Candidates for a given Debye temperature among crystals of space group I4mm

It is to be found which of 12 crystals of space group I4mm reaches a Debye temperature of 420.42 K to within 20.00 K. For this, PET-OMAD-S calculations in UPET are run on one candidate at a time.

The mean nearest-neighbour distance of each candidate, as known from earlier calculations, is listed in the following table.

<table>
<tr><th>candidate</th><th>mean nearest-neighbour distance (Å)</th></tr>
<tr><td>MoSiGe</td><td>2.618</td></tr>
<tr><td>Zr2Hf2Si4Se3S</td><td>2.640</td></tr>
<tr><td>ZrTiMoN3</td><td>2.106</td></tr>
<tr><td>SrAgGe3</td><td>2.741</td></tr>
<tr><td>Hg4PbSe2S3</td><td>2.663</td></tr>
<tr><td>Zr2Hf2Si4SeS3</td><td>2.598</td></tr>
<tr><td>Hf2TiNb2N5</td><td>2.161</td></tr>
<tr><td>Nb2VCN2</td><td>2.090</td></tr>
<tr><td>SrAuGe3</td><td>2.722</td></tr>
<tr><td>SrCuGe3</td><td>2.611</td></tr>
<tr><td>Zr3Hf3WN7</td><td>2.214</td></tr>
<tr><td>TiTaNbC3</td><td>2.157</td></tr>
</table>

For crystals of space group I4mm, it is known from earlier results that a larger mean nearest-neighbour distance mostly goes with a lower Debye temperature. Candidates are chosen with this in mind.

A first calculation was made for MoSiGe, giving 582.37 K. The last result lies above the target, which points to a crystal with a larger mean nearest-neighbour distance. SrAuGe3, at 2.722 Å, produces 208.48 K. A straight line through the last two results puts the target at a mean nearest-neighbour distance of about 2.663 Å. Of the remaining candidates, Hg4PbSe2S3 comes nearest (2.663 Å), and it gave 180.24 K. The result for Hg4PbSe2S3 moved away from the target, against the rule of thumb, so the mean nearest-neighbour distance is evidently not all that counts. The search was continued. Since the result was too low, Zr2Hf2Si4Se3S was chosen next for its smaller mean nearest-neighbour distance of 2.640 Å. A value of 410.18 K was obtained. The target of 420.42 K is met by this crystal, so the search is ended here.